Our question: at what pressure does the lattice parameter c of NaBiO3 (R-3) reach 15.0238 Å, within 0.0400 Å? We answer it with PBEsol calculations in SIESTA. The available settings are 0, 1.5, 3, 4.5 and 6 GPa. No values in between can be computed here.

We start at 0 GPa. The result is 15.9443 Å. So far the value is too high. Since pressure usually shortens the lattice parameters, the search moves to 3 GPa. That run gives 15.3930 Å. A linear estimate from the last two runs puts the target near 5.0 GPa. We take the closest setting we have, 4.5 GPa. The result is 15.1529 Å. Fit a straight line to the last two points. The target falls at roughly 5.3 GPa. So we run at 6 GPa, the nearest setting. We get 14.9313 Å. Here we must stop. The results for 4.5 GPa and 6 GPa bracket the target of 15.0238 Å. Yet both miss the tolerance, and there is no setting between them. We report 6 GPa as the closest, with 14.9313 Å. Linear interpolation puts the target near 5.4 GPa.